We search for the biaxial strain in the (001) plane that brings the volume per atom of CoCuAg2 (Pmm2) to 14.4 Å³ ± 0.1 Å³. All runs use PBEsol in VASP 6.6.1. The choice of setting is limited to -3, -1.5, 0, +1.5 and +3 %.

The search begins at 0 %, which gives 13.9 Å³. The value so far is too low. Since stretching a crystal usually gives it more volume, the next setting is +1.5 %. It gives 14.1 Å³.

Drawing a straight line through the last two results gives about +3.8 %. At +3 %, the nearest setting, the result is 14.4 Å³. This is within the tolerance, so the search ends.